Goal: find which of 13 crystals of space group R3m that contain phosphorus has a band gap of 0.94 eV, within 0.07 eV. The band gap is calculated for one candidate at a time with r2SCAN in VASP. These calculations use structures previously relaxed with PBE. The table gives the mean atomic mass of each candidate, known in advance.

| candidate | mean atomic mass (u) |
|---|---|
| Al4SbP3 | 40 |
| CaZnPI | 66 |
| Al8AsP7 | 32 |
| CaMgPI | 56 |
| Ga5As3P2 | 64 |
| MgGeBiP | 84 |
| Al2In5As3P4 | 70 |
| AlInP2 | 51 |
| Al4InAs2P3 | 47 |
| Al2In2As3P | 67 |
| Al4As3P | 45 |
| LuAgPF | 83 |
| Ga2In2As3P | 78 |

For crystals of space group R3m that contain phosphorus, earlier calculations found a smaller band gap mostly where the mean atomic mass is higher. The next candidate is picked on that basis.

A first calculation for LuAgPF gives 0.65 eV.

Since the value is too low, Al2In5As3P4 is tried next for its lower mean atomic mass of 70 u. It gives 0.72 eV.

That is below the target, so the next candidate should have a lower mean atomic mass: CaZnPI, whose mean atomic mass is 66 u. It gives 1.87 eV.

The last two results give a linear estimate of about 69 u for the mean atomic mass. Among the remaining crystals Al2In2As3P is closest, at 67 u. It gives 0.98 eV.

The search ends here, with this crystal as the answer.